Finding the biaxial strain in the plane normal to [001] that gives MoS2 (3R-MoS2 type) a target band gap

We look for the biaxial strain in the plane normal to [001] at which MoS2 (3R-MoS2 type) has a band gap of 0.97 eV, within 0.01 eV, using PBE+D3(BJ) calculations in the unnamed plane-wave code. Calculations are available only at the following settings: -4.68, -3.39, -3.27 and 0 %.

Starting at 0 %, the run gives 0.77 eV. Starting at an extreme setting gave a value below the target. The remaining candidates therefore all lie on one side, and -3.39 % is tried next. The result is 0.90 eV. From the last two runs, a linear estimate gives about -5.22 %. The closest available setting, -4.68 %, yields 0.97 eV. The result is close enough to the target of 0.97 eV, and the search stops here.

The table below lists every run described above, in the order in which it was made.

| strain (%) | band gap (eV) |
|---|---|
| 0 | 0.77 |
| -3.39 | 0.90 |
| -4.68 | 0.97 |